Runs with PBE in Quantum ESPRESSO are used to find the biaxial strain in the (010) plane at which SiGeO4 (P2_1/c) reaches a volume per atom of 8.99 Å³. A deviation of up to 0.02 Å³ is accepted. Calculations are available only at -2.4, -1.2, 0, +1.2 and +2.4 %.

A first calculation at -1.2 % yields 8.77 Å³. A result that is too low calls for a change of setting. The change is chosen because stretching a crystal usually gives it more volume. 0 % is taken next. It yields 8.87 Å³. The last two runs define a straight line. It meets the target at about +1.4 %. The next run is at +1.2 %, the nearest available setting, and gives 8.98 Å³. The result matches the target of 8.99 Å³ within the tolerance. No further run is needed.